This entry seeks a crystal with an effective electron mass of 0.19 mₑ, within 0.03 mₑ, among 8 crystals of two elements. Each candidate is calculated in turn with HLE17, using VASP. The calculations start from structures relaxed beforehand with HSE06.

The following table gives, for each candidate, the band gap as found in earlier calculations.

```
candidate    structure  band gap (eV)
PbTe         rock salt           1.41
CaO          rock salt           4.51
BeTe       zinc blende           3.16
ZrO2            P2_1/c           4.03
Ta2O5             C2/m           3.31
ZnTe            P6_422           0.88
AlN           wurtzite           4.88
PbSe         rock salt           1.17
```

Earlier results for crystals of two elements show that those with a larger band gap mostly have a larger effective electron mass. This guides the choice of candidate.

Starting with BeTe, one obtains 0.40 mₑ. With the result above the target, PbTe follows, having a band gap of 1.41 eV, which is smaller. Its result is 0.18 mₑ. This crystal meets the target within the tolerance and is the one sought, found after two runs.